# Screening of films that contain antimony for a target surface energy

A surface energy of 0.849 J/m², within 0.010 J/m², is the target for a search among 8 films that contain antimony. The calculations use PET-MAD-S 1.6+D3(BJ) in UPET, one candidate after another.

The mean nearest-neighbour distance of each candidate is known from earlier calculations and is listed below.

| candidate | crystal structure | film | mean nearest-neighbour distance (Å) |
|---|---|---|---|
| Al5SbAs3P(11-20) | R3m | 4.1 Å | 2.39 |
| Al2SbP(11-20) | R3m | 6.2 Å | 2.42 |
| Al2GaBSb2As2(010) | Cm | 6.0 Å | 2.31 |
| GaInSbAs(11-20) | R3m | 6.6 Å | 2.53 |
| Ga2InSbAs2(11-20) | P3m1 | 6.4 Å | 2.52 |
| InAlSb2(11-20) | R3m | 9.1 Å | 2.69 |
| InSb(110) | zinc blende | 11.5 Å | 2.81 |
| GaInSb2(11-20) | R3m | 4.5 Å | 2.66 |

Among films that contain antimony, a larger mean nearest-neighbour distance has mostly gone with a lower surface energy in earlier results, and the search uses this as a guide.

1. The first candidate is InAlSb2(11-20), with a surface energy of 0.641 J/m².
2. Since the value lies below the target, Al5SbAs3P(11-20) is chosen next for its smaller mean nearest-neighbour distance of 2.39 Å. It yields 0.745 J/m².
3. The value is too low. With a smaller mean nearest-neighbour distance of 2.31 Å, Al2GaBSb2As2(010) is next and gives 0.844 J/m².

This crystal meets the target of 0.849 J/m² within the tolerance and is the one that was looked for.